A target band gap among crystals that contain silicon

Which of 10 crystals that contain silicon has a band gap of 5.14 eV? A deviation of up to 0.20 eV is accepted. The band gap is computed with PBE+D4 in CP2K, for one crystal after another. Earlier calculations provide the starting data. The table lists the mean nearest-neighbour distance for each candidate.

| candidate | mean nearest-neighbour distance (Å) |
|---|---|
| MgSiN2 (R3m) | 1.787 |
| SiC (WC type) | 2.071 |
| Ga2SiO5 (Pnma) | 1.718 |
| MgSiN2 (I-42d) | 1.843 |
| Al2SiO5 (Pnma) | 1.684 |
| SrZnAlSi2 (P3m1) | 2.632 |
| In2SiO5 (Pnma) | 1.801 |
| CdSiN2 (R3m) | 1.835 |
| MgSiN2 (R-3m) | 1.988 |
| SiO2 (P3_221) | 1.625 |

Earlier results for crystals that contain silicon show that those with a larger mean nearest-neighbour distance mostly have a smaller band gap. This guides the choice of candidates.

The first calculation is for MgSiN2 (R-3m). The band gap is 4.21 eV. The value falls short of the target. A crystal with a smaller mean nearest-neighbour distance is chosen next: MgSiN2 (I-42d), at 1.843 Å. It gives 3.65 eV. For MgSiN2 (I-42d), the value went the wrong way. The mean nearest-neighbour distance alone does not determine the result. The search goes on. Since the value is too low, the next crystal needs a smaller mean nearest-neighbour distance. SiO2 has a mean nearest-neighbour distance of 1.625 Å. Its calculated value is 6.33 eV. The last two results define a straight line in mean nearest-neighbour distance. This line meets the target near 1.722 Å. Ga2SiO5 is nearest to that, at 1.718 Å, and gives 3.22 eV. From the two latest results, a linear estimate puts the target at a mean nearest-neighbour distance of 1.661 Å. The next candidate is Al2SiO5, whose mean nearest-neighbour distance is 1.684 Å. The calculation gives 5.14 eV. The target of 5.14 eV is met by this crystal. The search stops after five runs.